# Matching a target effective hole mass within a set of crystals of space group C2/m

This search asks which of 10 crystals of space group C2/m reaches an effective hole mass of 1.87 mₑ, within 0.06 mₑ. The effective hole mass is computed for a single candidate at each step, with PBE in CP2K. Earlier calculations give the minimum direct gap of each candidate, listed below.

| candidate | minimum direct gap (eV) |
|---|---|
| Rb2LaLuS4 | 2.383 |
| Li2ScBiS4 | 1.817 |
| LaLuTl2S4 | 1.708 |
| Mg4ZrHfO8 | 4.170 |
| K2LaLuS4 | 2.414 |
| V2Cd2O7 | 2.601 |
| K4NaCl5 | 4.976 |
| Si3CO8 | 3.202 |
| Mg4SiGeO8 | 3.088 |
| Cs2LaLuS4 | 2.340 |

Earlier results for crystals of space group C2/m show that those with a larger minimum direct gap mostly have a larger effective hole mass. We use this to guide the choice.

1. The first candidate is LaLuTl2S4, with an effective hole mass of 0.38 mₑ.
2. We need to go up, so we try a larger minimum direct gap: Si3CO8 at 3.202 eV, which gives 1.61 mₑ.
3. With the result below the target, the next choice is Mg4ZrHfO8, which has a larger minimum direct gap of 4.170 eV. Its result is 1.85 mₑ.

With this result within the tolerance, we have found our crystal after three runs in total.